The question here is which of 10 crystals of space group P6_3/mcm has a Young's modulus of 123.02 GPa, within 4.00 GPa, where the Young's modulus is calculated with PET-OMat-S in UPET 0.3.1 one candidate at a time. Below is the mean nearest-neighbour distance of every candidate as obtained in earlier calculations.

```
candidate  mean nearest-neighbour distance (Å)
Nb5C6                                   2.2209
Zr5Sn3                                  2.9199
La5Pb3Br                                3.2937
Ti2V3Ge3                                2.5070
Hf3Ga3Mo2                               2.7105
Nb5P6                                   2.5198
Mn5Sn3                                  2.6639
Ta5P6                                   2.5110
Zr5AuSn3                                2.9244
Lu5Sn3                                  3.0518
```

To pick candidates, we rely on what earlier results for crystals of space group P6_3/mcm show: those with a larger mean nearest-neighbour distance mostly have a lower Young's modulus.

Starting with Lu5Sn3, the Young's modulus is 117.55 GPa. Because the result is too low, we choose Zr5Sn3 next, whose mean nearest-neighbour distance of 2.9199 Å is smaller. Its value is 124.47 GPa. With this result the search is complete, as this crystal is the one we set out to find.